This section asks one question. What biaxial strain in the (0001) plane gives MoSnS4 (P-6m2) a strain normal to the plane of 0.9 %, within 0.1 %? Runs with LDA in CP2K 2026.2 settle it. We can compute results at -2, -1, +1 and +2 %, and at no other setting.

First, a run at +2 %. It gives -1.0 %. The value so far is too low. It is known that a crystal that is stretched in a plane usually gets thinner across it. The next run therefore used +1 % and gave -0.5 %.

A straight line through the last two runs reaches the target at about -1.8 %. The nearest available setting is -2 %. It gives 0.9 %. The value falls within the tolerance. The search took three runs in all.